Using r2SCAN in VASP, we looked for the biaxial strain in the (001) plane at which the volume per atom of HfWO4 (P4/nmm) comes to 10.1 Å³, allowing a deviation of 0.1 Å³. The available runs are restricted to -1, 0, +1 and +2 %, and intermediate settings were not computed.

At 0 %, the starting point, the result is 10.3 Å³.

The value so far is too high, and since stretching a crystal usually gives it more volume, the next run moved to -1 %, which gave 10.1 Å³.

The result falls within the tolerance, so no further runs are needed. In total the search took two runs.